Searching among films that contain germanium for a given minimum direct gap

We look for a minimum direct gap of 0.41 eV, within 0.04 eV, among 11 films that contain germanium. The candidates are calculated one after the other with PBEsol, run in the unnamed code.

For every candidate, the mean nearest-neighbour distance is already known from earlier calculations. Here they are.

| candidate | crystal structure | film | mean nearest-neighbour distance (Å) |
|---|---|---|---|
| Ag2GeTeS2(010) | Imm2 | 5.9 Å | 2.34 |
| GeSn3C2(11-20) | P3m1 | 7.5 Å | 2.23 |
| Cu2GeTeS2(100) | Imm2 | 3.9 Å | 2.25 |
| BaAlGeF(101) | P4/nmm | 3.9 Å | 2.51 |
| Mg2Ge(110) | antifluorite | 9.0 Å | 2.72 |
| GeSn4Te5(110) | I4 | 13.9 Å | 2.94 |
| Ge2SnTe2Se(010) | Cm | 4.2 Å | 2.69 |
| LiGe2N3(110) | Cmc2_1 | 4.8 Å | 1.82 |
| Si3GeSn2C4(11-20) | R3m | 3.4 Å | 1.93 |
| Cd2Ge2As3P(110) | – | 8 Å, P at the surface | 2.42 |
| Ge2SnO6(001) | C2/c | 7.9 Å | 1.81 |

For films that contain germanium, earlier results suggest a pattern. Where the mean nearest-neighbour distance is larger, the minimum direct gap is mostly smaller. We let this guide the search.

The search opens with Si3GeSn2C4(11-20), whose minimum direct gap turns out to be 1.00 eV. The value is above the target. We therefore choose Ag2GeTeS2(010), which has a larger mean nearest-neighbour distance of 2.34 Å, and obtain 0.41 eV. That value is near enough to the target, and we stop here with this crystal.